The strain along [11-20] under uniaxial stress at which ScAlMgO4 (R3m) reaches the target minimum direct gap

The task is to determine the strain along [11-20] under uniaxial stress that brings the minimum direct gap of ScAlMgO4 (R3m) to 4.341 eV ± 0.004 eV, by calculations with PBEsol in Quantum ESPRESSO 7.5. The accessible settings are limited to -1.6, -0.8, 0, +0.8 and +1.6 %.

The first run, at 0 %, gives 4.312 eV. A second point is needed, as the first is too low and says nothing about the trend. At +1.6 % the value is 4.266 eV. A straight line through the last two runs reaches the target at about -1.01 %. The nearest available setting is -0.8 %, which gives 4.333 eV. The direction was right and the step too short. At -1.6 %, further on, the value is 4.352 eV. No available setting reaches the target of 4.341 eV within the tolerance. It lies between the results for the neighbouring settings -1.6 % and -0.8 %. The closer of these is -0.8 %, which gives 4.333 eV. By linear interpolation, the target would be reached at about -1.14 %.

Below, the same runs appear in tabular form, earliest first.

```
strain (%)  minimum direct gap (eV)
0                             4.312
1.6                           4.266
-0.8                          4.333
-1.6                          4.352
```